# Screening of crystals with the cubic perovskite structure with respect to band gap

Which of 11 crystals with the cubic perovskite structure has a band gap of 3.5 eV, within 0.1 eV, was determined by calculating the band gap of the candidates one by one with PBE in the unnamed code.

Values of the shortest interatomic distance are available from earlier calculations for all candidates and are collected in the following table.

| candidate | shortest distance (Å) |
|---|---|
| CaTiO3 | 1.941 |
| CsGeBr3 | 2.805 |
| BaSnO3 | 2.088 |
| MnTlBr3 | 2.676 |
| PbTiO3 | 1.983 |
| KNbO3 | 2.013 |
| KTaO3 | 2.011 |
| LaAlO3 | 1.906 |
| TlPbF3 | 2.427 |
| SrSnSe3 | 2.661 |
| CaTiSe3 | 2.495 |

Candidates were selected with the help of earlier results for crystals with the cubic perovskite structure, which show that a larger shortest interatomic distance mostly coincides with a smaller band gap.

The search was started with CsGeBr3, giving 0.8 eV.

As the value was too low, CaTiO3 was taken next because of its smaller shortest interatomic distance of 1.941 Å. A value of 1.9 eV was obtained.

A crystal with a smaller shortest interatomic distance was required, since the result was too low. For LaAlO3, with 1.906 Å, the calculation yielded 3.5 eV.

Agreement within the tolerance was thereby obtained, and the search among the crystals was ended after three runs.